For FeMoB2 (Pmc2_1), the biaxial strain in the (100) plane is varied until the volume per atom reaches 9.01 Å³ within 0.02 Å³. Each run is a PBEsol calculation in GPAW. Results are available for -2, -1, 0, +1 and +2 %, and nowhere in between.

The first run, at 0 %, gives 9.12 Å³. It is known that stretching a crystal usually gives it more volume. With the current value too high, the next setting is −2 %, and it gives 8.90 Å³. A linear estimate from the previous two runs gives about −1.0 %. Next comes −1 %, the nearest available setting, with 9.01 Å³. That is within the tolerance. The setting sought is −1 %, with 9.01 Å³, found after three runs.